The task is to find, among 9 crystals of space group P4mm, a crystal with a maximum zone-centre phonon frequency without LO shift of 352.3 cm⁻¹ to within 20.0 cm⁻¹. Each candidate is calculated in turn with rVV10 in the unnamed code. The candidates and their mean nearest-neighbour distances, known from earlier calculations, are listed below.

| candidate | mean nearest-neighbour distance (Å) |
|---|---|
| BaSnO2 | 2.3662 |
| GeSnS2 | 2.6492 |
| Ca2TiSnO6 | 2.0282 |
| SrSnO2 | 2.3040 |
| CdSnO2 | 2.2454 |
| TiSnPb2O6 | 2.0696 |
| CaSnO2 | 2.2380 |
| ZnGeSe2 | 2.6055 |
| Ge3Sn5O8 | 2.1885 |

Since earlier results for crystals of space group P4mm show a larger mean nearest-neighbour distance mostly accompanying a lower maximum zone-centre phonon frequency without LO shift, the search among them relied on this tendency.

1. The search starts with ZnGeSe2, for which the maximum zone-centre phonon frequency without LO shift is 199.1 cm⁻¹.
2. The value falls short of the target, so the next candidate has a smaller mean nearest-neighbour distance. This is BaSnO2, with 2.3662 Å, and it gives 314.9 cm⁻¹.
3. From the last two results, a linear estimate suggests a mean nearest-neighbour distance of about 2.2889 Å. Among the remaining crystals, SrSnO2 (2.3040 Å) lies nearest and gives 363.7 cm⁻¹.

Its value matches the target of 352.3 cm⁻¹ within the tolerance, so this crystal is the one the search was looking for.